We search for the biaxial strain in the (110) plane that brings the volume per atom of ScPdSb (half-Heusler) to 21.35 Å³, within 0.03 Å³, using PBEsol calculations in VASP 6.6.1. Runs can be made at 0, +0.75, +1.5 and +2.25 % and at no other settings.

The run at 0 % comes first and gives 20.78 Å³. The current value is too low, and stretching a crystal usually gives it more volume. The search therefore moves to +1.5 %, which yields 21.15 Å³.

A straight line through the two latest results meets the target near +2.31 %, so +2.25 % is run next. It gives 21.33 Å³. The result is within tolerance, which ends the search after three runs.